### Formation energy of crystals that contain aluminium: search for a target value

To find which of 13 crystals that contain aluminium has a formation energy of -0.72 eV/atom within 0.10 eV/atom, candidates are calculated singly with MACE-MPA-0 in MACE.

The table lists the volume per atom of each candidate from earlier calculations.

```
candidate     structure  volume per atom (Å³)
Al2In2SbP3           Pm                25.396
Al3In3Co2Au2         Pm                17.863
Al2Ga2PN3          Pmm2                13.128
Al2SbP               Cm                24.692
ZrAl2PbO6          Imm2                10.986
LaLuAl2O6        P4/mmm                10.472
Al8CoNi3           C2/m                15.166
Al3Ni9C          P4/mmm                11.078
Al5As4P              Cm                22.811
Ta3Al              R-3m                17.351
Al3P2N             Imm2                16.741
TaAlW             P-6m2                16.207
TiAlRuBiO6           R3                11.508
```

Earlier data on crystals that contain aluminium show that the formation energy is mostly higher where the volume per atom is larger. This holds for crystals that contain aluminium and directs the search.

A first calculation for Ta3Al yields -0.08 eV/atom. This is too high, so a crystal with a smaller volume per atom is next: Al2Ga2PN3, at 13.128 Å³. It gives -0.71 eV/atom. The crystal matches the target of -0.72 eV/atom. The search ends after two runs.